## Finding the pressure at which MnPtSn (half-Heusler) reaches a target density of states near the Fermi level

Finding the pressure at which the density of states near the Fermi level of MnPtSn (half-Heusler) is 0.527 states/eV per atom, within 0.004 states/eV per atom, took several PBEsol calculations in VASP 6.6.1, which I describe below. The settings open to us are 0, 3, 6 and 12 GPa, and no other values can be run.

To begin with I tried 0 GPa, which gave 0.618 states/eV per atom. With the first run at the very end of the range and its value too high, there was just one direction left to go. 3 GPa came next and gave 0.596 states/eV per atom. Drawing a straight line through the last two results puts the target at roughly 12.4 GPa. The closest setting I could use was 12 GPa, and there the result was 0.528 states/eV per atom. Since this lies within the tolerance, the search was complete after three runs.